Searching crystals of space group I-4m2 for a target formation energy

Which of 12 crystals of space group I-4m2 has a formation energy of -0.7465 eV/atom, within 0.0900 eV/atom? The formation energy is calculated for one candidate at a time. The calculations use PBEsol in VASP. Each candidate comes with a known mean atomic mass. The values are listed here.

```
candidate	mean atomic mass (u)
Ge3Sn5C2	83.5
LiLaSb2O7	45.6
Cd2Co3O5	48.2
Ga2InSbP2	73.0
Sc3Si2N3O4	24.8
In3BiP2	102.6
SrMnAgAs2	80.1
TaNbB2O8	35.3
NbNiSi2	51.9
BaSrSi4	56.2
LaTaCd2N4	75.1
SrLiGaP2	45.2
```

Among crystals of space group I-4m2, a higher mean atomic mass mostly goes with a higher formation energy. Earlier results show this. We use it to pick the next candidate.

The search begins with Sc3Si2N3O4. The formation energy is -2.2541 eV/atom. The value is too low. The next crystal, BaSrSi4, has a higher mean atomic mass: 56.2 u. It gives -0.4020 eV/atom. A linear estimate from the last two results gives a mean atomic mass of about 50.4 u. NbNiSi2 is nearest among those left. Its mean atomic mass is 51.9 u, and it gives -0.4800 eV/atom. This lies above the target. A lower mean atomic mass should help. LiLaSb2O7 is taken next, with a mean atomic mass of 45.6 u. The result is -2.0052 eV/atom. A linear estimate points to a mean atomic mass of roughly 50.8 u. Of the remaining crystals, Cd2Co3O5 is closest, with 48.2 u. The calculation gives -0.7863 eV/atom. The search ends here. This crystal is the one sought.